Films with (10-11) faces that contain nickel screened for a target net spin moment per atom

Calculations with PBEsol in VASP are used to search 10 films with (10-11) faces that contain nickel. The target is a net spin moment per atom of 1.552 μB, with a tolerance of 0.050 μB. One candidate is calculated at a time.

For each candidate, the density of states near the Fermi level has already been calculated. We collect these values here.

```
candidate        crystal structure   film  DOS within 0.2 eV of the Fermi level (states/eV per atom)
Ni2Pt(10-11)                 P-3m1  8.5 Å                                                       1.62
Fe3Ni2(10-11)                 R-3m  9.9 Å                                                       1.21
Fe2Ni3(10-11)                 R-3m  4.3 Å                                                       1.31
Ni4Pd(10-11)                  R-3m  6.6 Å                                                       1.68
Fe2Ni(10-11)             CdI2 type  5.9 Å                                                       1.12
FeNi2Pt2(10-11)               R-3m  6.9 Å                                                       1.46
Co2Ni2Cu(10-11)               R-3m  8.5 Å                                                       1.21
FeNi(10-11)                   R-3m  8.5 Å                                                       1.03
Ni(10-11)                      hcp  3.7 Å                                                       2.07
Ni3Au2(10-11)                 R-3m  4.7 Å                                                       1.65
```

Earlier results for films with (10-11) faces that contain nickel show a pattern. Those with a higher density of states near the Fermi level mostly have a smaller net spin moment per atom. This guides the choice of candidates. We begin with Ni4Pd(10-11). The result is 0.615 μB. The result lies below the target. We therefore turn to a crystal with a lower density of states near the Fermi level: Fe3Ni2(10-11), at 1.21 states/eV per atom. Its value is 1.868 μB. Drawing a straight line through the last two points, we expect the target at a density of states near the Fermi level of roughly 1.33 states/eV per atom. We take Fe2Ni3(10-11) (1.31 states/eV per atom), the nearest remaining. The result is 1.536 μB. The result matches the target of 1.552 μB. This crystal is the one sought.